We are given 11 crystals that contain germanium. We look for one whose volume per atom equals 11.9 Å³ to within 0.6 Å³. Each candidate is calculated separately with PBEsol in VASP.

The following table lists the mean atomic mass of each candidate, which is known beforehand.

```
candidate           mean atomic mass (u)
Ga2Ge2Te5 (P-3m1)                    103
Pd3Ge (I4/mcm)                        98
GeSn2 (I-4m2)                        103
Fe3Ge (Fm-3m)                         60
VCo6Si3Ge3 (P6mm)                     54
Ni2Pt2SiGe (P3m1)                    101
Si3Ge3N8 (R3)                         30
Ti2GeSnO6 (P4/mmm)                    38
Hf8AlGe3 (P422)                      139
Ti2GeSnO8 (P-1)                       35
HfSi2Ge3 (P3m1)                       75
```

Earlier results give us a guide for crystals that contain germanium. The mean atomic mass and the volume per atom mostly rise together in them. So a higher mean atomic mass points to a larger volume per atom.

Step 1: calculate GeSn2. The result is 30.8 Å³.

We are above the target. We therefore move to a lower mean atomic mass. The candidate Ti2GeSnO8 has 35 u and gives 10.6 Å³.

We draw a straight line through the last two results. It reaches the target near a mean atomic mass of 39 u. The closest candidate left is Ti2GeSnO6 (38 u), which gives 11.6 Å³.

The result agrees with the target 11.9 Å³ within the tolerance. The search ends with this crystal after three runs.